# Reaching a target lattice parameter b in Sc2AlIn3N6 (Pmm2) by varying the pressure

Goal: a lattice parameter b of 4.48 Å for Sc2AlIn3N6 (Pmm2), within 0.01 Å, by choosing the pressure. Method: PET-MAD-S 1.6, run in UPET 0.3.1. Runs are available only at 0, 2, 4 and 8 GPa.

At 0 GPa, the first run yields 4.54 Å. So far the value is too high. We know that pressure usually shortens the lattice parameters. The search therefore moves to 4 GPa. The result is 4.51 Å. A linear estimate from the last two runs points to about 8.0 GPa. The closest setting we can use is 8 GPa. The result there is 4.48 Å. The target was 4.48 Å. This result lies within the tolerance, so we stop after three runs.